## Which strain along [1-100] under uniaxial stress brings the effective hole mass of ZrHfS4 (P-3m1) to its target value

Using PBEsol in CP2K, we searched for the strain along [1-100] under uniaxial stress that brings the effective hole mass of ZrHfS4 (P-3m1) to 0.43 mₑ, with a tolerance of 0.02 mₑ. The geometries entering these calculations come from an earlier relaxation with PBE+D3(BJ). Our runs are restricted to -4.5, -3, -1.5 and 0 %, which means any answer must come from among these points.

The first run, at 0 %, gave 0.63 mₑ. After the first run, made at an extreme of the range, came out too high, the direction of the search was fixed, and the following run at −1.5 % produced 0.61 mₑ. Since the previous step moved the right way without reaching the target, the next run was placed further on, at −3 %, giving 0.42 mₑ. This lies within the tolerance, so the search ended here after three runs.

To close this part of the report, the table below sets out each run in the order in which it was made.

| strain (%) | hole mass (mₑ) |
|---|---|
| 0 | 0.63 |
| −1.5 | 0.61 |
| −3 | 0.42 |